The thickness of a film with (110) faces at which BaSrO2 (P4/mmm) reaches the electron affinity I was after

My question here is simple: what thickness of a film with (110) faces brings the electron affinity of BaSrO2 (P4/mmm) to 0.997 eV, give or take 0.004 eV? To find out, I ran HSE06@PBE calculations in GPAW. The atomic positions and cells had been relaxed with PBE before I ran these calculations. The settings available to me were limited to 5.4, 8.2, 10.9 and 13.6 Å.

At 5.4 Å, the result is 1.088 eV.

At the edge of the available range, the first setting gives a value above the target. The search is thus restricted to one side. Setting 10.9 Å is tried next and yields 0.998 eV. That is close enough to the target of 0.997 eV, so the search ends after two runs.